At which strain along [100] under uniaxial stress does the minimum direct gap of Si2GeSnO8 (Immm) come to 2.533 eV, within 0.010 eV? Runs with PBE+D3 in GPAW 26.7.0 were made to find out. These calculations used structures relaxed previously with r2SCAN. The set of settings was fixed in advance at -2, -1, 0, +1 and +2 %, so runs could be made at these values only.

A first run at −1 % gave 2.678 eV.

The value was too high. With only one run, the direction was unknown, so a second run followed at −2 %, giving 2.748 eV.

From the last two runs, a linear estimate pointed to about +1.1 %. At +1 %, the nearest setting available, the result was 2.529 eV.

The result fell within the tolerance, and no further runs were needed.